Which biaxial strain in the (0001) plane brings the mean nearest-neighbour distance of TiAsCl (P3m1) to its target value

For TiAsCl (P3m1) we set out to find the biaxial strain in the (0001) plane at which its mean nearest-neighbour distance reaches 2.495 Å, within 0.001 Å, by calculation with PBE+D3(BJ) in GPAW. The set of settings we were able to run comprises -1, -0.5, 0, +0.5 and +1 % and nothing else.

Our starting point was 0 %, where the calculation gave 2.501 Å. The value obtained so far was too high, and since stretching a crystal usually moves its atoms apart, the search moved to -0.5 %, which gave 2.498 Å. The last two runs, joined by a straight line, point to about -1.00 %. At -1 %, the nearest setting we could use, the calculation gave 2.495 Å. That is close enough to the target of 2.495 Å, and no further runs were needed.

To close this part of the report, the table below sets out each run in the order in which it was made.

<table>
<tr><th>strain (%)</th><th>mean nearest-neighbour distance (Å)</th></tr>
<tr><td>0</td><td>2.501</td></tr>
<tr><td>-0.5</td><td>2.498</td></tr>
<tr><td>-1</td><td>2.495</td></tr>
</table>